### The thickness of a hydrogen-capped film with (001) faces that gives Si (diamond) a chosen ionisation energy

This entry records a search for the thickness of a hydrogen-capped film with (001) faces at which Si (diamond) attains an ionisation energy of 5.0 eV to within 0.1 eV, using AM05 in Quantum ESPRESSO. The geometries are taken from an earlier relaxation carried out with PBE. For this question the available runs cover 4.1, 9.6, 15 and 20.5 Å only.

Starting at 15 Å, the calculation gives 4.8 eV. The result is below what is sought. To learn which way the setting should change, a second calculation is done at 9.6 Å, which gives 5.0 eV. This result lies within the tolerance, and the search ends.